The question here is at which biaxial strain in the (111) plane the mean nearest-neighbour distance of ZnSe (zinc blende) reaches 2.4705 Å, within 0.0008 Å. We answer it with PBE calculations in VASP. The available settings are limited to -1, 0, +1 and +2 %.

The first calculation is done at 0 %. It comes out at 2.4841 Å.

Our current value is too high, and stretching a crystal usually moves its atoms apart. The search therefore moves to −1 %, which gives 2.4699 Å.

The result falls within the tolerance, so the search is finished after two runs.

Between the runs, the value would pass exactly 2.4705 Å at about −0.96 %, judging by interpolation.